# Finding the share of O replaced by S at which CsAlO2 (Fd-3m) reaches a chosen volume per atom

In this exercise we ask at which share of O replaced by S the volume per atom of CsAlO2 (Fd-3m) reaches 21.0 Å³, within 0.8 Å³. We answer the question with PBE calculations in ABINIT. Only 0, 25, 50, 75 and 100 % are available as settings for the runs, and any answer must be chosen from among them.

At 100 %, where we start, the calculation gives 33.3 Å³.

Since the first run already sat at an end of the range and came out too high, the search can only move the other way. 50 % gives 24.6 Å³.

A linear estimate from the last two runs puts the target at roughly 29 %. The nearest setting available is 25 %, which gives 20.9 Å³.

This is close enough to 21.0 Å³, so the answer is 25 %, where we obtain 20.9 Å³. The search took three runs.